**Determination of the share of Ga replaced by In at which Al2Ga3Sb4As (Imm2) attains a target density**

The aim was to find the share of Ga replaced by In for which the density of Al2Ga3Sb4As (Imm2) equals 4.986 g/cm³ to within 0.009 g/cm³. To this end, PBEsol calculations were run with the unnamed code. The accessible settings are restricted to 0, 33.3, 66.7, 83.3 and 100 %, and no runs are possible at any other value.

The search was started at 33.3 %. The result was 5.054 g/cm³.

The first value lies above the target. To establish which way to proceed, a second run was carried out at 83.3 %. The result was 5.139 g/cm³.

The last step led away from the target. Accordingly, the next calculation was performed at 0 %, on the other side, yielding 4.980 g/cm³.

This lies within the tolerance, and the search is ended.